This report tracks a search: we vary the strain along [1-100] under uniaxial stress for Ta2N (P-31m) until its uniaxial stress reaches 9.49 GPa within 1.00 GPa, calculating with HSE12 in the unnamed plane-wave code. At present the workflow accepts just the settings -2.4, -1.2, +1.2 and +2.4 %.

We start at -2.4 % and get -9.86 GPa. The current value is too low, and more stretching needs more tensile stress. The next run therefore uses -1.2 % and returns -5.00 GPa. The last two runs define a straight line that meets the target at roughly +2.4 %. We take +2.4 %, the nearest available setting, and obtain 9.69 GPa. This lies within the tolerance, and the search closes after three runs.

We list the runs from this report in the table below, keeping the order in which they were made.

\begin{tabular}{lr}
\hline
strain (\%) & uniaxial stress (GPa) \\
\hline
-2.4 & -9.86 \\
-1.2 & -5.00 \\
2.4 & 9.69 \\
\hline
\end{tabular}